Runs at different values of the number of layers were performed with LDA (VWN) in FLEUR MaX-R8.1 in order to bring the minimum direct gap of PbBr2 (R-3m) to 2.567 eV, within 0.030 eV. Prior to these calculations, all structures had been relaxed with rVV10. The set of settings for which runs are possible is limited to 1, 2, 3 and 5 layers.

A first run at 3 layers gives 2.422 eV. As the value is too low and one run gives no indication of the direction to take, the calculation is repeated at 2 layers, yielding 2.556 eV. This is within the tolerance of the target, 2.567 eV, and the search was ended after two runs.